**Searching crystals of space group I-4m2 that contain arsenic for a target formation energy**

The search is among 14 crystals of space group I-4m2 that contain arsenic. The target is a formation energy of -0.429 eV/atom, within 0.020 eV/atom. Calculations are made singly, with PBE in Quantum ESPRESSO.

Earlier work provides volume per atom for each candidate, as listed in the following table.

```
candidate   volume per atom (Å³)
In5AsP4                     27.0
In3SbAs2                    31.9
Al5AsP4                     21.4
Al2GaSbAs2                  25.7
Al3Ga2As5                   23.6
In5As4P                     29.0
In5As2P3                    27.7
BaMnIrAs2                   21.6
Al2GaAs2P                   22.6
Ga5As2P3                    21.9
AlIn2As2P                   26.4
Al3As2N                     18.2
Al5As2P3                    21.9
Ga3BiAs2                    26.8
```

For crystals of space group I-4m2 that contain arsenic, earlier results indicate that volume per atom and formation energy mostly rise together. The candidates are chosen with this in mind.

The search begins with Al3As2N. It gives -0.481 eV/atom. This is too low. So a crystal with a larger volume per atom is taken next: Al5AsP4, with 21.4 Å³. It gives -0.603 eV/atom. The result for Al5AsP4 does not follow the rule of thumb. It is further from the target. More than the volume per atom must matter. The search continues. Because the last result is too low, AlIn2As2P was taken next, as its volume per atom of 26.4 Å³ is larger, and the calculation gives -0.313 eV/atom. The last two results are joined by a straight line. It meets the target near a volume per atom of 24.4 Å³. So Al3Ga2As5 is taken, at 23.6 Å³, and gives -0.431 eV/atom. With this crystal, the search is complete after four runs.